Which of 12 films that contain oxygen has an electron affinity of 1.97 eV, within a tolerance of 0.10 eV? To answer this, the electron affinity is computed for each candidate in turn with r2SCAN in VASP. The atomic positions and cell shapes were taken from earlier relaxations carried out with PBEsol.

The table below lists the band gap of every candidate, taken from earlier calculations.

| candidate | crystal structure | film | band gap (eV) |
|---|---|---|---|
| CaSb2O6(11-20) | P-31m | 7.9 Å | 2.178 |
| Hf2WO6(010) | – | 8 Å, W at the surface | 2.035 |
| ZrSiSO3(110) | – | 9 Å, S at the surface | 2.466 |
| Al2O3(0001) | – | 9 Å, Al at the surface | 5.686 |
| ZrHfO4(110) | I4_1/a | 7.1 Å | 4.064 |
| ZrSiSeO3(110) | – | 9 Å, Se at the surface | 1.581 |
| SiGeO4(100) | Pmn2_1 | 8.3 Å | 1.749 |
| MgO2(11-20) | R-3m | 7.9 Å | 2.855 |
| Y2TeO2(100) | I4/mmm | 3.9 Å | 1.572 |
| TaAgO3(11-20) | R-3c | 10.9 Å | 2.228 |
| CoAgO2(11-20) | R-3m | 5.7 Å | 0.505 |
| LaY2ScO6(010) | – | 8 Å, Sc at the surface | 3.295 |

The choice of candidates rests on earlier findings for films that contain oxygen, according to which their band gaps and electron affinities mostly vary in opposite directions.

The first calculation concerns Hf2WO6(010) and yields an electron affinity of 3.74 eV.

Since the value exceeds the target, the search turns to a crystal with a larger band gap, namely ZrHfO4(110) (4.064 eV). The result is 2.02 eV.

The value lies within the tolerance of the target, and the crystal sought has been identified after two runs.